### Picking out a crystal with the right mean nearest-neighbour distance from crystals of space group I4mm that contain molybdenum

Our goal is a crystal with a mean nearest-neighbour distance of 2.728 Å, within 0.030 Å, chosen from 8 crystals of space group I4mm that contain molybdenum. The calculations use r2SCAN in the unnamed code, and we run them for one candidate at a time.

The following table gives the mean atomic mass of each candidate. These values are known before the search begins.

| candidate | mean atomic mass (u) |
|---|---|
| HfMoO5 | 50.63 |
| TaNbMoC3 | 67.64 |
| CuPt2Mo2 | 129.12 |
| Ti2MoCN2 | 38.62 |
| TiTaMo | 108.26 |
| TaWMo | 153.58 |
| BaSrMoO4 | 54.99 |
| NbVMo | 79.93 |

When we choose among the candidates, a pattern from earlier results helps. In crystals of space group I4mm that contain molybdenum, those with a higher mean atomic mass mostly also have a larger mean nearest-neighbour distance.

The first candidate is NbVMo. Its mean nearest-neighbour distance comes out as 2.681 Å.

Since the value is too low, a crystal with a higher mean atomic mass is chosen next. This is TiTaMo, with 108.26 u, and it gives 2.727 Å.

Because this result is within the tolerance, this crystal is the one we were looking for.